Here we search 11 crystals that contain silicon for a minimum direct gap of 4.3 eV, allowing 0.1 eV either way. Every calculation is an r2SCAN+D3(BJ) run in VASP 6.6.1, made for one candidate before moving on. It should be borne in mind that the atomic positions and cell shapes come from a prior relaxation with PBEsol.

We start from the following table, which gives the known mean atomic mass of each candidate.

| candidate | mean atomic mass (u) |
|---|---|
| Si2PbC3 (P3m1) | 49.90 |
| CdSiH2O4 (Pm) | 25.81 |
| SiO2 (P4_12_12) | 20.03 |
| SiGe3O8 (R-3) | 31.16 |
| Si3Ge3N8 (C2) | 29.59 |
| Ge2SiN4 (P2_1/m) | 32.77 |
| Si3As4 (P31c) | 54.85 |
| CaCu2SiTe4 (I-42m) | 88.21 |
| SiSeS (P1) | 46.37 |
| Si3P4 (P31c) | 29.74 |
| SiGeAs2O (Cc) | 53.31 |

In earlier results for crystals that contain silicon, those with a higher mean atomic mass have mostly had a smaller minimum direct gap, so we choose candidates with this in mind.

The first candidate is SiGe3O8, whose minimum direct gap comes out at 2.3 eV. To bring the value up, we move to SiO2, whose mean atomic mass of 20.03 u is lower. Its result is 6.2 eV. A straight line through the last two results puts the target at a mean atomic mass of about 25.45 u. Of the candidates left, CdSiH2O4 (25.81 u) comes nearest, and it gives 3.2 eV. Taking the results so far together with the rule that has guided the search, the crystal we are looking for should have a mean atomic mass between 20.03 u and 25.81 u. None of the candidates not yet tried falls within that range, so the search ends here. The closest result was that of CdSiH2O4, at 3.2 eV.